The biaxial strain in the (0001) plane is sought at which the volume per atom of WC (WC type) comes to 10.610 Å³, within 0.040 Å³. The volume per atom is calculated with PBEsol in SIESTA. Given: calculations can be carried out at -1.5, 0, +1.5 and +3 % and at no intermediate or further setting.

The first run is at 0 % and gives 10.355 Å³.

The value is too low. Given that stretching a crystal usually gives it more volume, the appropriate next setting is +3 %. The run with +3 % gives 10.867 Å³.

Estimate (straight line, last two runs): +1.5 %. Available setting closest to it: +1.5 %, with 10.609 Å³.

The target is 10.610 Å³, and this result is within the tolerance. Total: three runs.